Screening crystals of space group Fddd by minimum direct gap

Which of 15 crystals of space group Fddd has a minimum direct gap of 0.69 eV, within 0.10 eV? The minimum direct gap is calculated for one candidate at a time with PBE in GPAW 26.7.0. The following table shows each candidate with its known mean atomic mass.

| candidate | mean atomic mass (u) |
|---|---|
| Na2TeO4 | 33.94 |
| LiAuTe | 110.50 |
| LiAuS | 78.66 |
| Rb2Pd3Se4 | 89.56 |
| Na2SO4 | 20.29 |
| K2Au2GeSe4 | 95.63 |
| Na2SeO4 | 26.99 |
| K2Li2GeSe4 | 53.40 |
| Rb2Pd3Te4 | 111.18 |
| K2Ag2GeSe4 | 75.83 |
| Rb2Pd3S4 | 68.72 |
| Ag2SO4 | 44.54 |
| InOF | 49.94 |
| MgMn2O4 | 28.31 |
| K2Na2GeSe4 | 56.97 |

Among crystals of space group Fddd, a higher mean atomic mass mostly goes with a smaller minimum direct gap, as earlier results show. We use this to choose among the candidates.

1. The first candidate is K2Na2GeSe4. Its minimum direct gap comes out as 1.43 eV.
2. Too high. Following the rule of thumb, we pick K2Ag2GeSe4, with a higher mean atomic mass of 75.83 u. The result is 1.07 eV.
3. Linear estimate: a mean atomic mass of about 95.74 u. Nearest candidate left: K2Au2GeSe4, with 95.63 u. Result: 1.40 eV.
4. Against the expected tendency, K2Au2GeSe4 moved the result away from the target. The mean atomic mass alone does not determine the outcome. The search goes on. To lower the result, we choose a higher mean atomic mass. The candidate Rb2Pd3Te4 (111.18 u) gives 0.65 eV.

This matches the target of 0.69 eV within the tolerance, so this crystal is the one we are looking for.